Matching a desired maximum zone-centre phonon frequency without LO shift within a set of crystals that contain sulfur

Suppose we need a crystal with a maximum zone-centre phonon frequency without LO shift of 403.16 cm⁻¹, within 7.00 cm⁻¹, from a set of 10 crystals that contain sulfur. Calculations with PET-MAD-S 1.6 in UPET are done for one candidate after another. We already know the mean atomic mass of every candidate, as the table below shows.

| candidate | structure | mean atomic mass (u) |
|---|---|---|
| InCd2AgS4 | Pmn2_1 | 72.0 |
| TiS2 | rutile | 37.3 |
| Mg5TeS4 | R3m | 37.7 |
| Mg5HgTe3S3 | P3m1 | 66.8 |
| Zn3Te2S | Cm | 80.6 |
| Mg2SeS | R-3m | 39.9 |
| Sn3Te2S | I4/mmm | 107.2 |
| Cd2HgTeS2 | P3m1 | 102.9 |
| Ca2SeS | P-6m2 | 47.8 |
| Nb2SeS | P-6m2 | 74.2 |

Earlier results for crystals that contain sulfur show that those with a higher mean atomic mass mostly have a lower maximum zone-centre phonon frequency without LO shift. This guides the choice of the next candidate.

1. Starting with Zn3Te2S, we obtain 283.39 cm⁻¹.
2. The value lies below the target, so the next candidate should have a lower mean atomic mass. We choose Ca2SeS (47.8 u) and obtain 230.41 cm⁻¹.
3. Against expectation, Ca2SeS moved away from the target, a reminder that the mean atomic mass is only a rough guide. Since the result is too low, we move to TiS2, whose mean atomic mass of 37.3 u is lower. Its result is 399.73 cm⁻¹.

This is the crystal that was sought, so the search ends here.